Biaxial strain in the (0001) plane needed for a given mean nearest-neighbour distance of TiRuO3 (R3c)

Which biaxial strain in the (0001) plane gives TiRuO3 (R3c) a mean nearest-neighbour distance of 2.0104 Å, within 0.0009 Å? Runs with MACE-MPA-0 in MACE are used to find it. Runs are available only at -3, -2, -1 and 0 %.

At 0 %, the first run gives 2.0168 Å. The last result was too high. The next setting was chosen on the side indicated by a known effect. That effect is that stretching a crystal usually moves its atoms apart. With −1 %, the value is 2.0102 Å. No further runs are needed. The tolerance is met. The runs, interpolated, reach exactly 2.0104 Å at about −0.97 %.